### Search for a specified Fermi velocity in crystals of space group R-3m

Using r2SCAN in VASP, we calculate the Fermi velocity of 14 crystals of space group R-3m one by one until a value of 5.8 ×10⁵ m/s, within 0.2 ×10⁵ m/s, is found. The calculations start from structures previously relaxed with PBE. Below, each candidate is listed with its known mean atomic mass.

```
candidate  mean atomic mass (u)
FeAg                         82
GaInSb2                     107
RuMo                         99
AlPb                        117
In2PCl                       74
RhMo                         99
TiTaGe2                      94
RuMoN2                       56
VMnN2                        33
LiTiS2                       30
MgSiP2                       29
TiVC2                        31
ZrMoN2                       54
TiMoC2                       42
```

Earlier results for crystals of space group R-3m link a higher mean atomic mass to a higher Fermi velocity in most cases, and the candidates are chosen accordingly.

GaInSb2 is calculated first and gives a Fermi velocity of 8.8 ×10⁵ m/s. Since the result exceeds the target, the next candidate has a lower mean atomic mass. This is In2PCl (74 u), which gives 5.4 ×10⁵ m/s. From the last two results, a linear estimate suggests a mean atomic mass of about 78 u. Among the remaining crystals, FeAg (82 u) is closest, and its value is 4.2 ×10⁵ m/s. Against the rule of thumb, FeAg leads away from the target, indicating that the mean atomic mass alone does not decide the result. We continue the search. Being below the target, the result calls for a higher mean atomic mass. The next candidate, RuMo at 99 u, gives 5.8 ×10⁵ m/s. With a result matching 5.8 ×10⁵ m/s, this crystal is the one sought, identified after four runs.